### Formation energy among crystals that contain germanium

Which of 12 crystals that contain germanium has a formation energy of -2.9228 eV/atom, within a tolerance of 0.0900 eV/atom? To answer this, the formation energy is computed for each candidate in turn with SevenNet-l3i5 in SevenNet 0.13.0. Earlier calculations provide the mean nearest-neighbour distance of each candidate, as listed in the following table.

```json
[
  {"candidate": "PtRu3SiGe3 (Pm)", "mean nearest-neighbour distance (Å)": 2.476},
  {"candidate": "Mn3Fe3Ge2 (R-3m)", "mean nearest-neighbour distance (Å)": 2.466},
  {"candidate": "HfSiGeSnO8 (Imm2)", "mean nearest-neighbour distance (Å)": 1.880},
  {"candidate": "NiPdGe2 (P2_1/m)", "mean nearest-neighbour distance (Å)": 2.407},
  {"candidate": "Ge7Pb (Pmm2)", "mean nearest-neighbour distance (Å)": 2.531},
  {"candidate": "CaCu2Ge2 (I4/mmm)", "mean nearest-neighbour distance (Å)": 2.605},
  {"candidate": "NiPd2SiGe2 (P-4m2)", "mean nearest-neighbour distance (Å)": 2.524},
  {"candidate": "ZrHfGe2O8 (P-4m2)", "mean nearest-neighbour distance (Å)": 1.964},
  {"candidate": "CoIrSi2Ge2 (R-3m)", "mean nearest-neighbour distance (Å)": 2.370},
  {"candidate": "ZrGe2SnO6 (Pm)", "mean nearest-neighbour distance (Å)": 1.965},
  {"candidate": "Ge4Sn (I-4m2)", "mean nearest-neighbour distance (Å)": 2.545},
  {"candidate": "La2SiGeO7 (Cm)", "mean nearest-neighbour distance (Å)": 1.825}
]
```

In crystals that contain germanium, a larger mean nearest-neighbour distance has usually been associated with a higher formation energy. This observation, limited to crystals that contain germanium, guides the order in which candidates are examined.

Starting with CoIrSi2Ge2, the calculated formation energy amounts to -0.3044 eV/atom. The value lies above the target. The next candidate is therefore La2SiGeO7, with a smaller mean nearest-neighbour distance of 1.825 Å, and its calculation yields -2.8824 eV/atom. This crystal is therefore the one sought, and the search concludes.